## Selection from crystals that contain aluminium on the basis of minimum direct gap

This memo sets out a search among 10 crystals that contain aluminium for a minimum direct gap of 2.853 eV within 0.100 eV, calculating one candidate at a time with rev-vdW-DF2 in Quantum ESPRESSO.

Previous calculations provide the volume per atom for each candidate, as follows.

```
candidate  structure  volume per atom (Å³)
AlSe             R3m                 25.02
AlBP2          P-6m2                 21.04
AlSnPS          P3m1                 24.44
AlB4N5            Cm                  9.31
Al2SeS         P-3m1                 23.53
AlB3N4         P-6m2                 10.76
AlB3AsN3        Imm2                 11.87
AlN        NiAs type                  8.58
AlB3N4            Pm                  7.64
AlB3As2N2       Pmm2                 13.72
```

Past results for crystals that contain aluminium suggest that a larger volume per atom mostly means a smaller minimum direct gap, and this is used to guide the search.

AlBP2 was calculated first and gives 0.959 eV.

This is below the target, so a crystal with a smaller volume per atom was chosen next: AlB3N4 (P-6m2), whose volume per atom is 10.76 Å³. It gives 2.370 eV.

The value falls short of the target. We therefore moved to AlN, whose volume per atom is smaller at 8.58 Å³, and obtained 4.935 eV.

The last two results, joined by a straight line, point to a volume per atom of about 10.35 Å³. AlB4N5, with 9.31 Å³, is the closest remaining candidate and gives 2.737 eV.

Outcome: no match found. The guiding rule, taken together with the results so far, places the volume per atom of the required crystal between 8.58 Å³ and 9.31 Å³. No untried candidate lies in that interval. Closest result recorded: AlB4N5, with 2.737 eV.